Using PBE in SIESTA 5.4.2, we determine the pressure at which ScAlBi2O6 (P4/mmm) attains a band gap of 0.97 eV, to within 0.01 eV. The structures come from a prior relaxation with r2SCAN. We compute this quantity only at 0, 4, 8 and 16 GPa.

A first calculation at 0 GPa gives 0.83 eV. Because the first run sits at an extreme setting and its value falls short of the target, every remaining candidate lies on one side. The next run uses 8 GPa and yields 0.98 eV. This run satisfies the tolerance and completes the search.